The aim is to find the pressure that brings the volume per atom of Ag (P6_3/mmc) to 16.699 Å³ within 0.050 Å³. We calculate this with PBE+rVV10L in VASP 6.6.1. We compute this quantity only at 0, 2.5, 5 and 7.5 GPa.

A first calculation at 0 GPa gives 17.436 Å³. The value so far is too high. Since pressure lowers the volume per atom, the next run uses 2.5 GPa, which gives 17.037 Å³.

The straight line through the two most recent points crosses the target at roughly 4.6 GPa. Running at 5 GPa, as close as the settings allow, gives 16.690 Å³. This result lies within the tolerance, and the search ends.